Search among crystals of four elements for a given bulk modulus

This entry records a search among 14 crystals of four elements for one with a bulk modulus of 72.33 GPa, to within 6.00 GPa. Candidates are calculated one after another using MACE-MPA-0 in MACE. The table below lists the volume per atom of the candidates, taken from previous calculations.

```
candidate    structure  volume per atom (Å³)
PdPt3SiGe3          Pm                  16.3
MgTi6AlC2       P4/mmm                  14.8
La4Al3GaO12        R-3                  11.4
Fe2Co4SiSb        R-3m                  12.1
ZrHf2VN4          Pmm2                  11.3
NbCoRuMo          Pmmm                  14.6
ZrNbSiN            R3m                  14.8
VCo2NiSi2       P2_1/m                  11.5
CoNiSiGe          Pmmm                  11.7
HfTiPb2O6       P4/mmm                  13.5
B2AsPO8            I-4                  11.7
AlGa4InP6         P3m1                  21.9
SrTi2PbO6         Cmcm                  12.4
MgSnSeC           Aem2                  20.7
```

The choice is guided by a trend seen in earlier results for crystals of four elements: where the volume per atom is larger, the bulk modulus is mostly lower. For PdPt3SiGe3, the first candidate, the calculation gave 143.64 GPa. The result exceeds the target. The next candidate is therefore MgSnSeC, whose volume per atom is larger at 20.7 Å³. Its result was 69.02 GPa. This identifies the crystal in question, and no further candidates were examined.